Matching a required band gap within crystals that contain arsenic

The task in this entry is to find, among 13 crystals that contain arsenic, one whose band gap is 0.686 eV within 0.050 eV. Each candidate is calculated separately with WC in FLEUR. Before these calculations I relaxed the crystal structures with a different method, r2SCAN.

The table below gives the known mean atomic mass of all candidates.

| candidate | mean atomic mass (u) |
|---|---|
| In4SbAsP2 (Pmm2) | 90 |
| Al3GaAs3P (Pm) | 51 |
| Sc2AsP (P4/mmm) | 49 |
| PtSbAs (P2_13) | 131 |
| LiZnAs (half-Heusler) | 49 |
| LaFeAsO (P4/nmm) | 71 |
| Al4SbAs3 (Amm2) | 57 |
| CaAgAs (P6_3/mmc) | 74 |
| Al3As2P (I-4m2) | 44 |
| Ga3As2P (Imm2) | 65 |
| CdAs2 (I4_122) | 87 |
| Mo3As2P (P-62c) | 78 |
| Al4As3P (Amm2) | 45 |

For crystals that contain arsenic, earlier results show that a smaller band gap mostly comes with a higher mean atomic mass. This guides my choice among the candidates.

I start with CaAgAs and obtain 0.000 eV. That is too low, so I turn to a crystal with a lower mean atomic mass: Al3As2P, whose mean atomic mass is 44 u. It gives 1.338 eV. On a straight line through the last two results the target lies at a mean atomic mass of about 59 u, so I go to Al4SbAs3, which comes nearest among the rest at 57 u. It yields 0.700 eV. This is the crystal I was looking for.